At which biaxial strain in the (100) plane does the mean nearest-neighbour distance of Ga2AsP (P-4m2) come to 2.420 Å, within 0.001 Å? Calculations with MACE-MPA-0 in MACE 0.3.16 are used to answer this. Calculations are available only at the following settings: -0.5, 0, +0.5 and +1 %.

Run 1 is made at 0 % and gives 2.427 Å.

It is known that stretching a crystal usually moves its atoms apart. As the value was too high, the search moved to -0.5 %, and the result was 2.420 Å.

The run at -0.5 % gives 2.420 Å, which meets the target of 2.420 Å. The search took two runs.